For SrZrO3 (cubic perovskite), the volume per atom is to be brought to 14.786 Å³, within 0.030 Å³, by varying the biaxial strain in the (111) plane. Calculations with PBE in GPAW 26.7.0 supply the values. The accessible settings are limited to 0, +1, +2 and +3 %.

The first run, at 0 %, gives 14.450 Å³.

So far the result is too low. It is known that stretching a crystal usually gives it more volume. The search therefore moves to +2 %, which gives 14.803 Å³. The search ends here, after two runs. The result is within the tolerance.